Tuning the density of ScGaAu (P6_3mc) by biaxial strain in the (0001) plane

At which biaxial strain in the (0001) plane does the density of ScGaAu (P6_3mc) reach 9.199 g/cm³, within 0.010 g/cm³? PBE calculations in GPAW answer this. The available settings are -1.6, -0.8, 0, +0.8 and +1.6 %, and no others.

A first calculation at −0.8 % yields 9.288 g/cm³. So far the result is too high, and stretching a crystal usually lowers its density. The search therefore moves to +0.8 % and obtains 9.181 g/cm³.

The target falls between the values at −0.8 % and +0.8 %. The run at 0 %, between the two, gives 9.231 g/cm³. No setting reaches the target 9.199 g/cm³ within the tolerance. The target lies between the results for the neighbouring settings 0 % and +0.8 %, and the closer one is +0.8 % with 9.181 g/cm³. Linear interpolation puts the target at about +0.51 %.